## Dependence of the lattice parameter b of MnFeNiPt (Cmmm) on the pressure

The aim is to find the pressure at which the lattice parameter b of MnFeNiPt (Cmmm) reaches 10.064 Å, within 0.003 Å. Calculations with LDA in VASP are used to answer this. Calculations are available only at the settings 0, 1.5, 3 and 4.5 GPa.

The initial run is made at 1.5 GPa and gives 10.045 Å. At this stage the value was too low. It is known that pressure usually shortens the lattice parameters. The search therefore turned to 0 GPa, and the result was 10.064 Å. This meets the target of 10.064 Å within the tolerance, and the search concludes after two runs.